The question here is which of 8 crystals that contain boron has a density of states near the Fermi level of 0.41 states/eV per atom, within 0.02 states/eV per atom. The density of states near the Fermi level is calculated one candidate at a time with WC in Quantum ESPRESSO. The crystal structures used here had been relaxed beforehand with a different method, PBE.

The following table gives the mean atomic mass of all candidates, which is known beforehand.

```
candidate  structure  mean atomic mass (u)
MnCoB2        Pmn2_1                  33.9
CoPtB2        Pmn2_1                  68.9
CoNiB2        Pmn2_1                  34.8
FeCoB2        Pmn2_1                  34.1
InBSbAs         P3m1                  80.6
Al2InBSb4       P3m1                  83.3
MnB2          P6/mmm                  25.5
Fe2MoB4         Immm                  35.8
```

Among crystals that contain boron, the density of states near the Fermi level has mostly been found to decrease as the mean atomic mass becomes higher in earlier results, so this helped decide which candidate to try next.

For the first candidate, FeCoB2, the calculated density of states near the Fermi level is 0.59 states/eV per atom. The result lies above the target, so CoPtB2 is tried next, as its mean atomic mass is higher (68.9 u). It gives 0.41 states/eV per atom. Since this lies within the tolerance, this crystal is the one being searched for.